Calculations with LDA in CP2K 2026.2 were used to determine the strain along [001] under uniaxial stress at which In4AsN3 (P-43m) attains a uniaxial stress of -0.53 GPa, within 0.10 GPa. Within this study, runs can be made at -1.5, -0.75, +0.75 and +1.5 % and at no other setting.

Starting from +0.75 %, we obtain 0.53 GPa. At this stage the result was too high. It is known that more stretching needs more tensile stress, so -1.5 % was chosen next, giving -0.99 GPa. At -0.75 %, the setting closest to the linear estimate of -0.82 %, the result is -0.49 GPa. This lies within the tolerance, and the search for -0.53 GPa ended after three runs.